At what strain along [110] under uniaxial stress does the transverse strain of Ta5Ge3 (I4/mcm) reach -0.12 %, within 0.03 %? Calculations with PBE in the unnamed code are used to answer this. Only the settings -1, -0.5, +0.5 and +1 % may be used for the runs.

At -1 %, the starting point, the result is 0.29 %. It is known that a crystal that is stretched in one direction usually shrinks across it. With the current value too high, the appropriate next setting is therefore -0.5 %, giving 0.14 %.

Linear estimation from the last two runs suggests +0.37 %. Taking the nearest available setting, +0.5 %, one obtains -0.14 %. That result lies within the tolerance, and the search is complete.